This section looks for the strain along the line at right angles to a shortest lattice vector under uniaxial stress that gives MoSe2 (single layer) a minimum direct gap of 1.553 eV, within 0.007 eV. All runs use rSCAN in GPAW 26.7.0. Before these calculations, all structures were relaxed with PBE. Calculations are available only at -1.2, 0, +1.2 and +2.4 %.

A first calculation at 0 % yields 1.506 eV.
This is below the target. A second point is needed to see the trend. At +1.2 % the value is 1.461 eV.
A linear estimate gives about -1.3 %. The run is made at -1.2 %, as close as the settings allow. The result is 1.554 eV.
This value is close enough to the target. The search is complete.